# The volume per atom of In2SiGeO7 (Cm) as a function of biaxial strain in the (001) plane

For In2SiGeO7 (Cm), the biaxial strain in the (001) plane is sought at which the volume per atom equals 12.891 Å³ within a tolerance of 0.020 Å³. The volume per atom is calculated with PBEsol using VASP. Calculations are available only at 0, +1.2, +2.4 and +3.6 %.

Initially, a run is made at 0 %. It returns 12.478 Å³. So far the result is too low. It is known that stretching a crystal usually gives it more volume. The search therefore moves to +2.4 %, and the result there is 12.754 Å³. The last two results, joined by a straight line, point to about +3.6 %. The nearest available setting is used, at +3.6 %, and gives 12.880 Å³. This is within the tolerance of the target, and the search ends here.